The goal is to find which of 11 crystals that contain sulfur has a minimum direct gap of 1.02 eV, within 0.07 eV. The minimum direct gap is calculated with PW91 in FLEUR, one candidate at a time. The crystal structures had been relaxed with PBE before these calculations. For all candidates, the mean atomic mass is already available. The following table lists it.

| candidate | mean atomic mass (u) |
|---|---|
| ScBiSO2 (I4mm) | 63.60 |
| CdPbSeS (P3m1) | 107.66 |
| CdS (wurtzite) | 72.23 |
| KBiS2 (R-3m) | 78.05 |
| Pb2SeS (R-3m) | 131.36 |
| CdS (zinc blende) | 72.23 |
| Pb5Se3S2 (R-3m) | 133.70 |
| Zn2SeS (P6_3mc) | 60.45 |
| ZnS (P6_3mc) | 48.72 |
| Zn3CdS4 (P3m1) | 54.60 |
| CaS (rock salt) | 36.07 |

Earlier results for crystals that contain sulfur show a trend. Those with a higher mean atomic mass mostly have a smaller minimum direct gap. We use this to guide the choice. I started with Zn3CdS4. The calculation gives 1.46 eV. This result is too high. So the next candidate should have a higher mean atomic mass. I chose CdS (wurtzite), with a mean atomic mass of 72.23 u. It gives 1.07 eV. CdS (wurtzite) gives 1.07 eV, which is close enough to 1.02 eV. The whole search used two runs.